The thickness of a film with (10-10) faces is varied for InP (wurtzite). The aim is a band gap of 1.126 eV, with a tolerance of 0.050 eV. GPAW computes each run with revPBE+D3(BJ). All structures had been relaxed with PBE before this step. Only the following settings can be computed: 3.6, 7.3, 10.9 and 14.6 Å.

A run at 7.3 Å comes first. It returns 1.321 eV. The value lies above the target. The direction is not yet known. So we try 14.6 Å, which gives 0.969 eV. The results at 7.3 Å and 14.6 Å bracket the target. We try 10.9 Å, which lies in between. The value is 1.098 eV. That lies within the tolerance. The search took three runs.